## Setting the biaxial strain in the (001) plane to get the target band gap for ScAlO3 (C2/m)

My goal was a band gap of 4.155 eV for ScAlO3 (C2/m), within 0.007 eV, by adjusting the biaxial strain in the (001) plane. I did the calculations in SIESTA at the vdW-DF2 level. Before these calculations I had relaxed the crystal structures with LDA. I can't choose the setting freely. The runs can be done at -1.5, -0.75, 0, +0.75 and +1.5 % and at no other values.

Starting at 0 %, I got a value of 4.078 eV. Since the value was too low and one run says nothing about the direction, I checked +0.75 % too and found 4.115 eV. A linear estimate from the two latest runs gives about +1.56 %. The nearest available setting is +1.5 %, and there the result was 4.151 eV. That falls within the tolerance, so I did not need further runs. It took three runs in all.